Among 11 crystals that contain potassium, I searched for one with a minimum direct gap within 0.080 eV of 1.374 eV, calculating the candidates one at a time with r2SCAN+D3(BJ) in VASP. The table below lists the formation energy of each candidate, taken from earlier calculations.

| candidate | formation energy (eV/atom) |
|---|---|
| K2ZnSiH8 (P3m1) | -0.06 |
| K2Hg3Pb2S8 (C2) | -0.54 |
| K2ZnH2Br2 (P4/mmm) | -0.93 |
| K2Hg3Sn2S8 (C2) | -0.71 |
| K2CaH2Br2 (P4/mmm) | -1.39 |
| KAg2PS4 (I-42m) | -0.65 |
| K2SrH2Br2 (P4/mmm) | -1.36 |
| K2Hg3Ge2S8 (C2) | -0.71 |
| K2CdI2F2 (P4/mmm) | -2.13 |
| KSrIn3P4 (P-43m) | -0.20 |
| K2CdH2Br2 (P4/mmm) | -0.99 |

For crystals that contain potassium, earlier results indicate that a higher formation energy mostly goes with a smaller value of minimum direct gap, and I chose the candidates with this in mind.

My first calculation was for K2SrH2Br2. The result is 3.409 eV. The result lies above the target, so the next candidate was KSrIn3P4, with a higher formation energy of -0.20 eV/atom. Its result is 0.665 eV. A straight line through the last two results puts the target at a formation energy of about -0.50 eV/atom. Of the remaining candidates, K2Hg3Pb2S8 comes closest (-0.54 eV/atom), and it gives 1.344 eV. I therefore take this crystal as the answer to the search, after three runs in total.